Which of 15 point defects in crystals that contain sulfur has a change in volume per atom of 0.47 %, within 0.10 %? I calculate the change in volume per atom with PET-OMat-S in UPET 0.3.1, one candidate at a time.

For each candidate, the distance to the site's neighbours from earlier calculations is:

```
candidate   crystal structure                                                                defect  mean distance to neighbours (Å)
ZnHgS2                 P6_3mc                                            Au-doped, cell of 32 atoms                            2.476
GaCuS2                     Cm   Cl-doped, −1% biaxial strain in the (10-10) plane, cell of 32 atoms                            2.498
ZnS                    P6_3mc                                                               6.25% P                            2.297
Zn3CdSe2S2               P3m1                                             P-doped, cell of 32 atoms                            2.325
Zn5SeS4                   R3m                                                                20% Li                            2.539
Mg2SeS                   C2/m  P-doped, −2.4% biaxial strain in the (11-20) plane, cell of 36 atoms                            2.546
Cd2SeS                   P3m1                                            Bi-doped, cell of 36 atoms                            2.817
GaInS3                    R3c                                            Pb-doped, cell of 30 atoms                            2.816
Ga2TeSO                  Imm2                                             I-doped, cell of 30 atoms                            2.703
Cd2HgSeS2                P3m1                                            Mn-doped, cell of 24 atoms                            2.453
GeS                       R3m    Bi-doped, −3% biaxial strain in the (0001) plane, cell of 32 atoms                            2.745
SrAlGaS4               P4/nbm                                            Hg-doped, cell of 28 atoms                            2.539
Cd3HgS4                 P-43m                                            Cu-doped, cell of 32 atoms                            2.330
HfS2                 I4_1/amd                                            Sb-doped, cell of 24 atoms                            2.933
Sn2SeS3                  Imm2                                             I-doped, cell of 24 atoms                            3.080
```

Among point defects in crystals that contain sulfur, a larger distance to the site's neighbours has mostly gone with a larger change in volume per atom in earlier results, and this guides my choice. The first candidate is Zn5SeS4 with 20% Li, with a change in volume per atom of 0.08 %. Too low, so I move to a larger distance to the site's neighbours and pick P-doped Mg2SeS (2.546 Å). The result is 0.39 %. With this crystal the search is complete after two runs.